**Finding a crystal with the wanted extinction coefficient at 193 nm among crystals of space group P1**

Using PBEsol in VASP, we go through 11 crystals of space group P1 one by one, looking for an extinction coefficient at 193 nm of 0.94 within 0.06. We already have the band gap for all candidates from earlier calculations. Here they are:

| candidate | band gap (eV) |
|---|---|
| AlCuS2 | 0.8 |
| Al3GaTe2Se2S2 | 1.8 |
| KNa3H4S4 | 3.0 |
| Mg2AsP7 | 0.3 |
| GaIn3S6 | 1.1 |
| Al2Ga3InSb3As3 | 0.0 |
| Ga3InS6 | 1.8 |
| K3NaH4S4 | 3.0 |
| CuAsN2 | 0.0 |
| AlGa3In2Sb3As3 | 0.0 |
| AlGa3Te2Se2S2 | 1.7 |

For crystals of space group P1, earlier calculations suggest that the band gap and the extinction coefficient at 193 nm tend to move in opposite directions: a larger band gap mostly means a lower extinction coefficient at 193 nm. That guides which candidate to try.

1. We start with Ga3InS6, which gives an extinction coefficient at 193 nm of 2.10.
2. The value lies above the target, and KNa3H4S4, whose band gap of 3.0 eV is larger, is tried next. The result is 0.90.

So this is the one, and no further candidates need checking.